Screening films that contain titanium for a chosen electron affinity

Out of 12 films that contain titanium, we wanted the one whose electron affinity is 4.749 eV, give or take 0.080 eV. Each candidate was calculated in turn with r2SCAN, using GPAW 26.7.0. The table below lists the band gap for each candidate, as known from earlier calculations.

```
candidate       crystal structure                   film  band gap (eV)
ZrHfTi2O8(100)               Imm2                 10.1 Å          2.107
TiSi3C4(11-20)               P3m1                  6.3 Å          1.344
MgTi2O5(001)                 Cmcm                 15.0 Å          2.696
HfTiS4(010)                    Pc                 18.6 Å          0.881
Ti2Rh2AsP(110)                  –  8 Å, P at the surface          0.192
TiGeO4(001)                P2_1/c                  9.8 Å          2.409
TiRhAs(110)          half-Heusler                  4.1 Å          0.458
ZrTiO4(010)                P2_1/m                  7.7 Å          4.244
TiSnS4(110)                  Imma                 10.0 Å          1.141
SrCaTi2O6(100)              I-42m                 10.8 Å          2.986
TiRuTe(110)          half-Heusler                  8.6 Å          0.400
MgTiO3(001)                  C2/m                 19.1 Å          3.314
```

A helpful pattern from earlier work on films that contain titanium is that those with a larger band gap mostly have a smaller electron affinity. We can use that to decide which candidate to try.

The first candidate is SrCaTi2O6(100), and its electron affinity comes out at 3.536 eV.

The result is below the target. I therefore moved to a crystal with a smaller band gap, namely TiSnS4(110) (1.141 eV), which gives 5.357 eV.

A linear estimate from the last two runs gives a band gap of roughly 1.757 eV. The nearest crystal still available is ZrHfTi2O8(100) (2.107 eV), with a result of 5.301 eV.

The result is above the target. I therefore moved to a crystal with a larger band gap, namely MgTi2O5(001) (2.696 eV), which gives 3.643 eV.

A straight line through the last two results puts the target at a band gap of about 2.303 eV. Of the crystals left, TiGeO4(001) comes nearest (2.409 eV), and it gives 4.700 eV.

That is close enough to 4.749 eV, so the search stops with this crystal.